I looked for the pressure that gives Mg3ZnO4 (Pm-3m) a mean nearest-neighbour distance of 2.094 Å, allowing 0.003 Å either way. The calculations use rigid-ion Morse in LAMMPS 22 Jul 2025. The available runs cover 0, 5, 10, 15 and 20 GPa and nothing in between.

Starting at 0 GPa, I obtain 2.111 Å. With the value too high, I used what is known from physics: pressure usually brings the atoms closer together. That pointed me to 10 GPa, and the run gave 2.076 Å. By a linear estimate from the last two runs, the target lies near 4.9 GPa. I run the closest available setting, 5 GPa, and get 2.092 Å. That is within the tolerance, so I ended the search here after three runs.

The table below gives every run, in the order in which I ran them.

| pressure (GPa) | mean nearest-neighbour distance (Å) |
|---|---|
| 0 | 2.111 |
| 10 | 2.076 |
| 5 | 2.092 |